## Identification among films with (110) faces that contain palladium of a crystal with a given work function

Which of 14 films with (110) faces that contain palladium has a work function of 4.768 eV, to within 0.050 eV? Candidates are calculated one after another with PBEsol in VASP.

The mean nearest-neighbour distance of each candidate is known from earlier calculations and is listed below.

| candidate | crystal structure | film | mean nearest-neighbour distance (Å) |
|---|---|---|---|
| MgIn2Pd3(110) | – | 14 Å, Mg at the surface | 2.76 |
| LiPd2Sn(110) | Heusler | 6.6 Å | 2.62 |
| Sc2GaPd2Sb(110) | – | 9 Å, Ga at the surface | 2.59 |
| LiGaPd2(110) | Heusler | 8.4 Å | 2.53 |
| ZnAlPd(110) | half-Heusler | 6.2 Å | 2.48 |
| Pd(110) | fcc | 9.6 Å | 2.68 |
| SrPdPtAs2(110) | P4/nmm | 4.4 Å | 2.59 |
| Co2NiPd(110) | Pmmm | 4.2 Å | 2.40 |
| NiPdSi2(110) | P4mm | 4.6 Å | 2.34 |
| PdPtS2(110) | Pmm2 | 6.0 Å | 2.25 |
| Co5Pd2(110) | – | 9 Å, Pd at the surface | 2.41 |
| MnFeNiPd(110) | P4mm | 7.6 Å | 2.45 |
| Fe2PdRu(110) | P4/mmm | 6.3 Å | 2.51 |
| Sc2TaPd2Sb(110) | – | 9 Å, Ta at the surface | 2.63 |

Among films with (110) faces that contain palladium, earlier results indicate that a larger mean nearest-neighbour distance mostly goes with a smaller work function. The choice of candidates follows this trend.

The search begins with PdPtS2(110), for which the calculated work function is 5.467 eV. That is too high, so the next candidate has a larger mean nearest-neighbour distance: Co5Pd2(110), at 2.41 Å. It gives 4.783 eV. At 4.783 eV, the result for Co5Pd2(110) meets the target, and the search concludes after two runs.